Calculations with PBEsol in Quantum ESPRESSO 7.5 were run on 11 crystals that contain tin, one at a time, to find one whose band gap reached 0.69 eV within 0.07 eV. Geometry: relaxed with PBE prior to the calculations recorded here.

The table gives the known mean atomic mass of every candidate.

```
candidate,structure,mean atomic mass (u)
Si2SnC3,P3m1,35
Li4Cd2SnPb,R-3m,72
Ni3Sn,P6_3/mmc,74
SiGe3SnPbN8,Pm,49
Ge4Sn,I-4m2,82
Si10GeSn,Cm,39
TiSnPb2O6,Pmm2,68
Sr2SnPbO6,I4/m,60
CoCu2AuSn4,P3m1,107
SnPbF4,P2_1,67
CuAg2Sn,Pmm2,99
```

Earlier results for crystals that contain tin showed that those with a higher mean atomic mass mostly had a smaller band gap. This guided the choice of candidates.

The first crystal calculated was Li4Cd2SnPb, with a result of 0.00 eV.

Too low, so a crystal with a lower mean atomic mass was taken next: Sr2SnPbO6 (mean atomic mass 60 u). It gave 0.67 eV.

Its result lay within the tolerance, so this was the crystal looked for. The search ended after two runs.